### Setting the band gap of GaAlAs2 (P3m1) by varying the share of Ga replaced by B

For GaAlAs2 (P3m1), we look for the share of Ga replaced by B that brings the band gap to 0.719 eV, within 0.030 eV. The runs are done with WC in GPAW. The geometries are those obtained by relaxing each crystal with PBEsol. Runs can only be done at 0, 33.3, 66.7 and 100 %. Nothing in between is available.

The first run, at 33.3 %, gives 0.606 eV.

The first value lies below the target. Which way to move is not yet known, so a second run follows at 100 %, with 0.170 eV.

Wrong direction: the next setting is 0 %, on the opposite side, and it yields 0.699 eV.

That is close enough to the target of 0.719 eV, so the search stops here after three runs.

Each run described in this section is given in the table, ordered by when it was made.

```
share replaced (%)  band gap (eV)
33.3                        0.606
100                         0.170
0                           0.699
```